**Matching a required work function within films that contain selenium**

The work function of 12 films that contain selenium is calculated one candidate at a time, with LDA in CP2K, until one reaches 4.803 eV within 0.060 eV. The table gives the mean nearest-neighbour distance of every candidate from earlier calculations.

| candidate | crystal structure | film | mean nearest-neighbour distance (Å) |
|---|---|---|---|
| SnPb4Se5(010) | R-3m | 6.4 Å | 2.770 |
| Ti3SeO5(100) | – | 14 Å, Se at the surface | 1.961 |
| Cu2GeSe3(010) | Imm2 | 11.7 Å | 2.321 |
| CuSe2(100) | Pnnm | 9.9 Å | 2.377 |
| NiTeSe(11-20) | P3m1 | 7.4 Å | 2.348 |
| MnSe(001) | rock salt | 7.7 Å | 2.577 |
| SnSe(110) | rock salt | 6.3 Å | 2.870 |
| Sn2TeSe(100) | C2/m | 21.3 Å | 2.923 |
| Ni4Te3Se(10-10) | – | 14 Å, Se at the surface | 2.540 |
| ScSe(11-20) | NiAs type | 3.7 Å | 2.591 |
| GeSb2Te2Se2(10-11) | R-3m | 7.1 Å | 2.655 |
| ScBSe3(100) | I-4m2 | 7.2 Å | 2.193 |

Within films that contain selenium, earlier results show mean nearest-neighbour distance and work function mostly moving in opposite directions, a larger mean nearest-neighbour distance with a smaller work function. This guides the search. For NiTeSe(11-20), the first candidate, the work function is 4.947 eV. This is too high, so the next candidate has a larger mean nearest-neighbour distance: CuSe2(100), with 2.377 Å. It gives 5.053 eV. Against the rule of thumb, CuSe2(100) moved the result away from the target. The mean nearest-neighbour distance does not decide alone. To lower the result, a candidate with a larger mean nearest-neighbour distance is needed, and Ni4Te3Se(10-10) (2.540 Å) is calculated next, giving 5.087 eV. The result for Ni4Te3Se(10-10) moved away from the target, against the rule of thumb, so mean nearest-neighbour distance is not all that counts. Since the value is too high, GeSb2Te2Se2(10-11) follows, with its larger mean nearest-neighbour distance of 2.655 Å. The result is 4.816 eV. That is close enough to the target, and this crystal is the one looked for.